Target: a volume per atom of 8.960 Å³ for Al2O3 (R-3c), within 0.010 Å³. Variable: biaxial strain in the (0001) plane. Method: CHGNet 0.3.0 in the chgnet package. The set of possible settings is fixed. It consists of 0, +0.75, +1.5 and +2.25 %.

The search begins at 0 %, with a result of 8.767 Å³.
Because stretching a crystal usually gives it more volume and the current value is too low, the next setting to try is +0.75 %. This yields 8.858 Å³.
Draw a straight line through the last two results. It meets the target at roughly +1.59 %. Next run: +1.5 %, giving 8.955 Å³.
That meets the tolerance, and the search stops after three runs.